The aim is the share of F replaced by Cl at which the volume per atom of SrF2 (fluorite) comes to 19.331 Å³, within 0.600 Å³. The runs use PBEsol in Quantum ESPRESSO 7.5. Only the settings 0, 25, 50, 87.5 and 100 % can be computed.

A first calculation at 50 % returns 22.291 Å³.

This is too high, and a single run does not show which way to go. A second run at 100 % gives 27.454 Å³.

A straight line through the last two runs reaches the target at about 21 %. The nearest available setting, 25 %, gives 19.425 Å³.

This matches the target within the tolerance. The search ends here, after three runs.